We want to find, among 12 crystals of space group Pmm2 that contain sulfur, one with a longitudinal speed of sound of 4.150 km/s (within 0.040 km/s). Each candidate is calculated in turn using PBE in VASP.

As a guide, the mean atomic mass of all candidates is listed here.

| candidate | mean atomic mass (u) |
|---|---|
| Cd4TeS3 | 84.18 |
| Mg3CdTe3S | 75.02 |
| ZnHgSeS | 94.25 |
| MgPbSeS | 85.63 |
| MgCdSeS | 61.94 |
| ZnCdSeS | 72.21 |
| ZnCdHg2SeS3 | 94.27 |
| CdHg3Te3S | 141.13 |
| Zn4Te2SeS | 78.47 |
| Zn2Cd2Te2SeS | 90.23 |
| ScCuSO | 39.14 |
| Cd4Te2SeS | 101.98 |

To choose the next candidate, it helps that for crystals of space group Pmm2 that contain sulfur a higher mean atomic mass has mostly gone with a lower longitudinal speed of sound in earlier results.

For the first calculation I took Zn4Te2SeS. The result is 4.081 km/s. This is too low. Going to a lower mean atomic mass leads to Mg3CdTe3S, at 75.02 u, which gives 3.796 km/s. Mg3CdTe3S does not follow the rule of thumb: its result is further from the target. So other factors besides the mean atomic mass play a role. Since the result is too low, I moved to a crystal with a lower mean atomic mass, namely MgCdSeS (61.94 u), which gives 4.301 km/s. Drawing a straight line through the last two points, the target corresponds to a mean atomic mass near 65.85 u. The nearest remaining crystal is ZnCdSeS (72.21 u), which gives 4.164 km/s. That does it: ZnCdSeS gives 4.164 km/s, close enough to 4.150 km/s. The search took four runs.